Choosing the thickness of a film with (11-20) faces at which Al2SbAs (R3m) attains a required minimum direct gap

We want the thickness of a film with (11-20) faces at which Al2SbAs (R3m) has a minimum direct gap of 1.68 eV, within 0.03 eV. To find it, runs are made with HSE06 in VASP 6.6.1. The calculations use structures that had previously been relaxed with LDA. Only the settings 6.2, 10.4, 14.6 and 18.7 Å are available for calculation.

Starting at 10.4 Å, we obtain 1.61 eV. The value is too low. A single run cannot tell us in which direction to move, so we try 14.6 Å next, which gives 1.62 eV. The last step helped but did not reach the target. The next run, further along at 18.7 Å, gives 1.69 eV. This is within the tolerance of the target, and the search is complete.